Search for a chosen maximum zone-centre phonon frequency without LO shift among crystals of three elements

A maximum zone-centre phonon frequency without LO shift of 410.14 cm⁻¹, within 20.00 cm⁻¹, is sought among 12 crystals of three elements. Candidates are calculated one after another with PET-OMat-S in UPET. Earlier calculations provide the bulk modulus of all candidates. They are collected in the table below.

| candidate | bulk modulus (GPa) |
|---|---|
| Cr3FeC4 (Pmmm) | 282.68 |
| NiPdS2 (Pmm2) | 97.34 |
| Ni3CuAg2 (P3m1) | 138.90 |
| TaNb4N5 (P-6m2) | 322.78 |
| MnFe2Co (P3m1) | 124.88 |
| Al8Si5B (R-3m) | 66.79 |
| LiFeN (P6_3mc) | 74.65 |
| In4NiAg (P4/mmm) | 52.96 |
| Sc4InN5 (I4/mmm) | 184.34 |
| Y2Ga8Cu (P4/mmm) | 65.37 |
| MnFeB8 (P2/m) | 256.17 |
| Fe2NiPt (C2/m) | 167.08 |

In crystals of three elements, the bulk modulus and the maximum zone-centre phonon frequency without LO shift mostly rise together, as earlier results show. Those with a higher bulk modulus thus tend to have a higher maximum zone-centre phonon frequency without LO shift. This guided the search.

The search begins with MnFeB8, which gives 901.04 cm⁻¹.

The value is too high. The search moves to a lower bulk modulus. Al8Si5B, with 66.79 GPa, gives 416.34 cm⁻¹.

This crystal is therefore the one sought.